Target: an in-plane Young's modulus of 84.0 N/m, within 4.0 N/m. Candidates: 13 single layers. Method: PBE in Quantum ESPRESSO, one candidate per run.

From earlier calculations, the mean nearest-neighbour distance is known for each candidate. The values are:

| candidate | mean nearest-neighbour distance (Å) |
|---|---|
| Hf2BrN2Cl | 2.3668 |
| NbSe2 | 2.6149 |
| MoTeS | 2.5353 |
| GaTe | 2.5870 |
| PtS2 | 2.4009 |
| ZrS2 | 2.5741 |
| HfSeS | 2.5988 |
| PtSe2 | 2.5271 |
| SnCl2 | 2.8930 |
| InCl | 2.8552 |
| Ga2SeS | 2.4278 |
| CaBr2 | 2.9246 |
| AlN | 1.8068 |

The choice of the next candidate follows a trend from earlier results for single layers: where the mean nearest-neighbour distance is larger, the in-plane Young's modulus is mostly lower.

1. The calculation for NbSe2 comes first and yields 77.9 N/m.
2. The value is too low. The candidate ZrS2 has a smaller mean nearest-neighbour distance, 2.5741 Å, and its result is 72.4 N/m.
3. The result for ZrS2 moved away from the target, against the rule of thumb. The mean nearest-neighbour distance alone does not decide the outcome. The search continues. Since the value is below the target, the search moves to a smaller mean nearest-neighbour distance. PtSe2, at 2.5271 Å, yields 66.5 N/m.
4. With PtSe2, the value moved away from the target instead of toward it. The mean nearest-neighbour distance is only a rough guide. The search proceeds. Since the value is below the target, the search moves to a smaller mean nearest-neighbour distance. PtS2, at 2.4009 Å, yields 81.6 N/m.

The search ends with this crystal.